Task: search 11 crystals with the cubic perovskite structure for a maximum zone-centre phonon frequency without LO shift of 512 cm⁻¹ within 20 cm⁻¹, running PET-OMat-S in UPET 0.3.1 for one candidate at a time.

Start from volume per atom, known for each candidate from earlier calculations.

```
candidate  volume per atom (Å³)
NdNiO3                   11.155
GeSnO3                   13.364
YCoS3                    17.919
PbTiO3                   12.522
BaNbO3                   14.316
YTiS3                    20.385
KCuH3                    10.328
KSnF3                    21.126
TlGeI3                   41.561
SrHfO3                   14.173
ScTiO3                   11.410
```

Earlier results for crystals with the cubic perovskite structure show that a larger volume per atom mostly goes with a lower maximum zone-centre phonon frequency without LO shift. This guides the choice.

Candidate 1 is YCoS3, which gives 289 cm⁻¹. The result is below the target, so we move to a smaller volume per atom and take KCuH3, at 10.328 Å³. Result: 977 cm⁻¹. The last two results, on a straight line, meet the target at a volume per atom of about 15.459 Å³. Nearest among those left: BaNbO3, 14.316 Å³, giving 510 cm⁻¹. The search ends here: this crystal is the one sought, after three runs.